**Which biaxial strain in the (100) plane gives Sc2Ge2O7 (C2/m) the in-plane stress we want**

For Sc2Ge2O7 (C2/m), I look for the biaxial strain in the (100) plane at which the in-plane stress comes to 2.442 GPa, within 0.500 GPa, using PBEsol in the unnamed plane-wave code. The available runs cover -3, -1.5, +1.5 and +3 %, with nothing in between.

I start at -3 % and get -5.377 GPa.
So far the value comes out too low. I choose +1.5 % next because more stretching needs more tensile stress, and it gives 2.580 GPa.
That is within the tolerance, and the search stops here.
By interpolation between the runs, the value would be exactly 2.442 GPa at about +1.42 %.